Calculations with PBE in CP2K were used to find the thickness of a film with (110) faces giving HfC (zinc blende) a mean nearest-neighbour distance of 2.11 Å, within 0.01 Å. Runs were possible only at the following settings: 3.6, 7.1, 10.7 and 14.3 Å.

The search began at 3.6 Å, which gave 2.06 Å.

After the first run at an extreme setting gave a value that was too low, the search was limited to settings on one side. The result for 7.1 Å was 2.10 Å. This was close enough to 2.11 Å, and the search was closed after two runs.